### Finding the biaxial strain in the (001) plane that gives Sc2HfGeO7 (Cm) the wanted effective electron mass

We want to find the biaxial strain in the (001) plane that brings the effective electron mass of Sc2HfGeO7 (Cm) to 1.765 mₑ, within 0.007 mₑ. The effective electron mass is calculated with r2SCAN, using VASP 6.6.1. The available settings are limited to -1, 0, +1 and +2 %, and no runs are possible between or beyond them.

The search begins at 0 %. The result is 1.745 mₑ.

The value is below the target. With only one run it is not yet clear which direction raises it, so the next run is at +1 %, which gives 1.782 mₑ.

The search ends without a setting inside the tolerance. Settings 0 % and +1 % are neighbours, and their results bracket 1.765 mₑ without either falling within range. Of the two, +1 % comes closest with 1.782 mₑ. Interpolating linearly between them puts the target at about +0.5 %.